To locate the share of Sc replaced by Al that brings the band gap of ScN (rock salt) to 1.775 eV (tolerance 0.100 eV), we carried out a series of HSE06 calculations with VASP. Prior to these calculations, the geometries were relaxed with r2SCAN. Calculations are available only at the following settings: 0, 25, 50, 75 and 100 %.

The first run, at 100 %, gives 6.040 eV. A value above the target at the limiting setting restricted the search to the settings on the opposite side. Accordingly, 50 % was chosen for the second run, and it gave 1.825 eV. This agrees with the target of 1.775 eV within the tolerance, and the search ends after two runs.